### Finding the biaxial strain in the (0001) plane that gives Mg3ZnSi2O8 (R-3m) a chosen volume per atom

This section finds the biaxial strain in the (0001) plane at which Mg3ZnSi2O8 (R-3m) has a volume per atom of 10.11 Å³, within 0.02 Å³. The runs use SevenNet-0 in SevenNet 0.13.0. The available runs are limited to 0, +0.8, +1.6 and +2.4 %.

The first run, at +1.6 %, gives 9.99 Å³.

So far the value is too low. It is known that stretching a crystal usually gives it more volume. The search therefore moves to +2.4 %, which gives 10.10 Å³.

At +2.4 %, the value is 10.10 Å³. This meets the target.